Search over 10 crystals of space group I4mm for a density of states at the Fermi level of 0.294 states/eV per atom, within 0.030 states/eV per atom. Method: PBE. Program: SIESTA. One candidate per run. The table below gives the mean nearest-neighbour distance of every candidate. These values come from earlier calculations.

```
candidate  mean nearest-neighbour distance (Å)
TaSiGe                                    2.74
TiCoRuSi6                                 2.42
CoPtRuSi6                                 2.39
WSnS5                                     2.34
CoPdRuSi6                                 2.39
LiLa3In4                                  3.20
La3ScIn4                                  3.23
VWO5                                      1.83
CoIrRuSi6                                 2.39
FeCoNi                                    2.48
```

The choice follows a trend seen in earlier results for crystals of space group I4mm. There, a larger mean nearest-neighbour distance mostly means a higher density of states at the Fermi level.

1. Starting with LiLa3In4 gives a density of states at the Fermi level of 0.899 states/eV per atom.
2. That is too high. So the next candidate has a smaller mean nearest-neighbour distance: TiCoRuSi6, with 2.42 Å. It gives 0.479 states/eV per atom.
3. The result is above the target. WSnS5 has a smaller mean nearest-neighbour distance (2.34 Å) and is tried next. It gives 0.471 states/eV per atom.
4. Above the target. A smaller mean nearest-neighbour distance is needed, so VWO5 comes next, with 1.83 Å. Its result is 0.320 states/eV per atom.

This is the crystal searched for. The search ends.